Setting the pressure so that NiRuSi4 (R-3m) has the required mean nearest-neighbour distance

Task: determine the pressure for which the mean nearest-neighbour distance of NiRuSi4 (R-3m) equals 2.326 Å to within 0.002 Å, using r2SCAN calculations in VASP. The runs are restricted to 0, 2.5, 5 and 7.5 GPa, and no other settings are available.

Run 1 at 0 GPa: 2.350 Å. The current result is too high. Given that pressure usually brings the atoms closer together, 2.5 GPa is the sensible next choice, and it yields 2.338 Å. Linearly, the target would lie at about 5.0 GPa. The closest setting available is 5 GPa. It gives 2.327 Å. This falls within the tolerance, which ends the search.

Below is a summary of every run, listed in the order in which it was done.

| pressure (GPa) | mean nearest-neighbour distance (Å) |
|---|---|
| 0 | 2.350 |
| 2.5 | 2.338 |
| 5 | 2.327 |